Biaxial strain in the (0001) plane required for a target minimum direct gap in ZnSnO3 (R-3)

The question was at which biaxial strain in the (0001) plane the minimum direct gap of ZnSnO3 (R-3) reached 3.215 eV, within 0.020 eV. It was answered with GLLB-SC calculations in GPAW 26.7.0. The crystal structures had been relaxed with PBEsol before these calculations. Runs were available for 0, +1, +2 and +3 %, and only for these.

The run at +3 % came first and yielded 3.066 eV.

The value from the first run was too low. That run had used an extreme setting, so all remaining settings lay on one side of it, and +1 % came next, giving 3.313 eV.

The straight line through the last two points crossed the target at about +1.8 %. At +2 %, the nearest setting, the result was 3.201 eV.

The result lay within the tolerance of the target, so no further runs were made.